Calculations with MACE-MPA-0, performed in MACE 0.3.16, are used to determine the biaxial strain in the (010) plane at which the mean nearest-neighbour distance of Cs2Na2Sb2O5 (Cm) equals 2.1918 Å to within 0.0004 Å. Within this study, a crystal can be evaluated at -1, 0, +1 and +2 % only.

Starting at +1 %, one obtains 2.1944 Å.

So far the value is too high. It is known that stretching a crystal usually moves its atoms apart. The search therefore moves to 0 %, and the result is 2.1917 Å.

This value satisfies the tolerance, and the search therefore ends.